For GaAgO2 (R-3m), the volume per atom depends on the strain along [0001] under uniaxial stress. The aim is to find the setting that gives 11.617 Å³ within a tolerance of 0.010 Å³, and LDA calculations in VASP are used for this. Calculations can be carried out at the following settings only: -0.8, 0, +0.8 and +1.6 %.

First, the calculation is carried out at 0 %. The result is 11.550 Å³. It is known that stretching a crystal usually gives it more volume. With the current value too low, the setting is therefore moved to +1.6 %, and 11.643 Å³ is obtained. Drawing a straight line through the two most recent results places the target at about +1.15 %. The calculation is carried out at +0.8 %, the setting closest to this, giving 11.595 Å³. The search is ended without success. Although 11.617 Å³ is bracketed by the results for +0.8 % and +1.6 %, both lie outside the tolerance. The best available setting is +0.8 %, with 11.595 Å³, while interpolation suggests that the target would be reached at about +1.17 %.

A summary of all runs is given in the following table, arranged in the order in which they were made.

```
strain (%)  volume per atom (Å³)
0                         11.550
1.6                       11.643
0.8                       11.595
```